Which of 10 crystals that contain niobium has a band gap of 0.5 eV, within 0.1 eV? To find out, I calculated the band gap of the candidates one at a time with LDA in VASP.

Each candidate's mean atomic mass, known in advance, is given below:

```
candidate	structure	mean atomic mass (u)
Ta2NbP3	Ima2	91.29
KLiNb2O6	R3	32.78
NbAgN2	R-3m	57.20
TiNbGe2	Amm2	71.51
SrLi2TaNbO7	P4/mmm	40.61
Nb4ZnPt	C2/m	105.35
NbNiWMo	F-43m	107.85
LiNbO2	P6_3/mmc	32.96
NbCr2Al2MoC2	P3m1	46.35
TaNbO5	Pmn2_1	50.55
```

In earlier results for crystals that contain niobium, the mean atomic masses and band gaps mostly move in opposite directions, a higher mean atomic mass going with a smaller band gap. I used this when choosing among the candidates.

The first candidate was KLiNb2O6, for which the band gap came out as 2.7 eV. The result being too high, the next candidate was Ta2NbP3, which has a higher mean atomic mass (91.29 u). It gave 0.0 eV. On a straight line through the two latest results, the target corresponds to a mean atomic mass of about 80.45 u. Among the remaining crystals, TiNbGe2 is closest at 71.51 u. It gave 0.0 eV. Since this falls short of the target, I turned to a crystal with a lower mean atomic mass, namely NbAgN2 (57.20 u), and obtained 0.6 eV. This crystal is therefore the one sought, found after four runs.